### The minimum direct gap of ZrHfS4 (P-3m1) as a function of pressure

This section determines the pressure at which the minimum direct gap of ZrHfS4 (P-3m1) reaches 2.05 eV, within 0.02 eV. The answer is obtained from G0W0@PBE calculations in ABINIT. Geometries were taken from a prior relaxation with PBE+D3(BJ). The available runs are restricted to the settings 0, 1, 2 and 4 GPa.

The search starts at 0 GPa, where the result is 2.40 eV. Because the initial run was made at the extreme setting and its value was too high, the search could continue in one direction only. At 2 GPa the value is 2.20 eV. The last two results, joined by a straight line, reach the target at roughly 3.5 GPa. At 4 GPa, the nearest available setting, the result is 2.06 eV. The result agrees with the target of 2.05 eV within the tolerance, so no further run is needed.